We look for the pressure that brings the density of PbF4 (I4/mmm) to 6.553 g/cm³ within 0.060 g/cm³, calculating with PBE+D3(BJ) in VASP. Calculations are available only at the following settings: 0, 2, 4 and 8 GPa.

Run 1 is made at 0 GPa. It gives 6.117 g/cm³.

Because pressure raises the density, a result that is too low tells us which side to search next. The protocol takes 2 GPa and obtains 6.531 g/cm³. The result lies close enough to the target of 6.553 g/cm³, and the search stops after two runs.